Locating the share of F replaced by Br at which NaF (rock salt) reached the desired volume per atom

For NaF (rock salt), the aim was to find the share of F replaced by Br at which the volume per atom came to 17.4 Å³, to within 0.7 Å³. This was done by calculations with PBE, using VASP. Only the settings 0, 25, 50, 75 and 100 % were open to calculation.

The value obtained in the first run, at 100 %, was 27.5 Å³. The first run used the extreme setting at one end of the available range, and its value was already too high. Only settings on one side of it could therefore bring the value down, and the next run used 50 %, which gave 21.5 Å³.

A straight line through the two most recent runs met the target at roughly 16 %. Since 25 % was the nearest available setting, it was taken next. It gave 17.7 Å³. The result was therefore close enough to the target of 17.4 Å³, and no further runs were made.